At which share of Pt replaced by Pd does PtSi2 (Pnnm) have a volume per atom of 16.209 Å³, within 0.010 Å³? We answer this question with MACE-MPA-0 calculations in MACE. For this question, the available settings are 0, 25, 50, 75 and 100 %, and we cannot compute any values in between.

The first run, at 75 %, gives 16.157 Å³. We are below the target but cannot yet tell which way to go, so we run at 100 % as well. This gives 16.106 Å³. A straight line through the last two runs reaches the target at about 50 %. The nearest available setting is 50 %, which gives 16.208 Å³. The result falls within the tolerance, so no further run is needed.